Task: find which of 13 indium-doped crystals had a substitution energy of 5.135 eV, within 0.200 eV. The substitution energy was calculated with PBE in VASP, one candidate at a time.

The distance to the site's neighbours of each candidate was already known from earlier calculations:

\begin{tabular}{lrrr}
\hline
candidate & crystal structure & defect & mean distance to neighbours (Å) \\
\hline
CdSnP2 & R3m & In-doped, cell of 28 atoms & 2.6285 \\
Ga3SbAs2 & I-4m2 & In-doped, cell of 30 atoms & 2.6676 \\
BaZnSbF & P4/nmm & In-doped, cell of 32 atoms & 2.8872 \\
HfSn3O8 & P2/m & In-doped, cell of 24 atoms & 2.1678 \\
Ga2SbAs & P-4m2 & In-doped, cell of 32 atoms & 2.7352 \\
Na2ZnGeO4 & C2/m & In-doped, cell of 32 atoms & 2.1973 \\
Si3C & R3m & In-doped, cell of 28 atoms & 2.3472 \\
CaLu2S4 & spinel & In-doped, cell of 28 atoms & 2.6740 \\
AlGa3Sb4 & Pm & In-doped, cell of 32 atoms & 2.8299 \\
Si5GeN8 & Pm & In-doped, cell of 28 atoms & 2.0362 \\
Mg2ZnO3 & C2/c & In-doped, cell of 36 atoms & 2.2307 \\
ScTi3N4 & Pm-3m & In-doped, cell of 32 atoms & 2.2538 \\
Zn2CdS3 & I-4m2 & In-doped, cell of 30 atoms & 2.6079 \\
\hline
\end{tabular}

For indium-doped crystals, earlier results showed distance to the site's neighbours and substitution energy moving in opposite directions: where the distance to the site's neighbours was larger, the substitution energy was mostly lower. The candidates were chosen accordingly. A first calculation on In-doped CdSnP2 gave a substitution energy of -0.246 eV. The last result was below the target. Next was In-doped Si5GeN8, chosen for its smaller distance to the site's neighbours of 2.0362 Å, and it gave 5.917 eV. Linear estimate from the last two results: target at a distance to the site's neighbours of about 2.1114 Å. Closest remaining candidate was In-doped HfSn3O8 (2.1678 Å). Result: 2.153 eV. Stopped the search after three runs. The results and the search rule placed the distance to the site's neighbours of the wanted crystal between 2.0362 Å and 2.1678 Å. No remaining candidate had a distance to the site's neighbours in that range. The closest was In-doped Si5GeN8, with 5.917 eV.